### Finding the strain along [010] under uniaxial stress at which SnSeS (C2/m) reaches the wanted minimum direct gap

This report tracks a search for the strain along [010] under uniaxial stress that brings the minimum direct gap of SnSeS (C2/m) to 1.368 eV within 0.010 eV, using G0W0@PBEsol in VASP 6.6.1. Before these calculations, all structures had been relaxed with PBE+D3(BJ). Runs are possible only at -2, -1, 0, +1 and +2 %.

Run 1 at 0 % gives 1.522 eV. The value is too high. With one run the direction is unknown, so we try +2 %, which gives 1.370 eV. The result meets the target of 1.368 eV within tolerance, and the search is complete.